Using HSE06 in VASP, we look for the strain along [001] under uniaxial stress that brings the band gap of PtS (P4_2/mmc) to 1.697 eV, within 0.005 eV. Before these calculations, we relax the crystal structures with PBEsol. Here the calculation accepts only a few settings, namely -0.5, 0, +0.5 and +1 %.

Our first setting is 0 %. It gives 1.664 eV. The value lies below the target. A single run gives no direction, so we add a second run at +0.5 %, which gives 1.631 eV. If we draw a straight line through the last two results, it hits the target near −0.50 %. At −0.5 %, the nearest setting, we obtain 1.696 eV. With this value inside the tolerance, the search is complete after three runs.